Target: an in-plane stress of -0.550 GPa for Cd4TeSe2S (P3m1), within 0.100 GPa. Variable: biaxial strain in the (0001) plane. Method: Stillinger-Weber in LAMMPS. The calculations can be done at -1, -0.5, +0.5 and +1 % and at no other setting.

At -1 %, the first run gives -1.050 GPa. Because more stretching needs more tensile stress and the current value is too low, the next setting to try is -0.5 %. This yields -0.518 GPa. The result is close enough to the target -0.550 GPa. No further run is needed. Exactly -0.550 GPa lies at roughly -0.530 %, by interpolation between the runs.